This search covers 11 crystals that contain tin, and the aim is an elastic constant C11 of 113.51 GPa within 6.00 GPa. Candidates are calculated one by one with MACE-MPA-0 in MACE 0.3.16.

The table below lists the mean nearest-neighbour distance for each candidate, taken from earlier calculations.

| candidate | mean nearest-neighbour distance (Å) |
|---|---|
| Si6SnC (P-42m) | 2.1507 |
| InAg6Sn (P-6m2) | 2.9783 |
| SnPb3O (Pm-3m) | 2.7457 |
| MgSnN2 (R3m) | 2.0694 |
| CoAuSn (I4/mmm) | 2.6732 |
| HfSnO3 (cubic perovskite) | 2.2427 |
| MgSnTe2 (P4/mmm) | 3.1028 |
| Sn4Se3S5 (R3m) | 2.6359 |
| AlAgSnTe4 (I-4) | 2.7054 |
| Sn2Pb3Se4S (R3m) | 3.0355 |
| Co3Ag5PdSn3 (P3m1) | 2.6955 |

In earlier results for crystals that contain tin, the elastic constant C11 is mostly lower where the mean nearest-neighbour distance is larger. This is used to choose the next candidate.

Starting with AlAgSnTe4, the calculation gives 33.85 GPa. With the result too low, HfSnO3 is chosen for its smaller mean nearest-neighbour distance of 2.2427 Å. It yields 312.60 GPa. From a linear estimate through the last two results, the target lies near a mean nearest-neighbour distance of 2.5732 Å. The closest remaining candidate is Sn4Se3S5, at 2.6359 Å, which gives 69.16 GPa. After three runs, the screen ends without a match. Going by the results so far and the rule that guided the search, the wanted crystal should have a mean nearest-neighbour distance between 2.2427 Å and 2.6359 Å, yet none of the untried candidates falls in that range. The closest result was that of Sn4Se3S5, with 69.16 GPa.